Task: find the strain along [001] under uniaxial stress that brings the transverse strain of FeCo2Pt (Cm) to 0.215 %. The result may deviate by 0.040 %. We compute with SevenNet-l3i5 in SevenNet 0.13.0. The available settings are -1.5, -0.75, +0.75 and +1.5 %. No others can be used.

The search begins at -1.5 %. This gives 0.393 %. The value so far is too high. We know that a crystal that is stretched in one direction usually shrinks across it. The next setting is therefore -0.75 %. It gives 0.187 %. That lies within the tolerance. The search took two runs. Interpolated between runs, the exact target of 0.215 % lies near -0.852 %.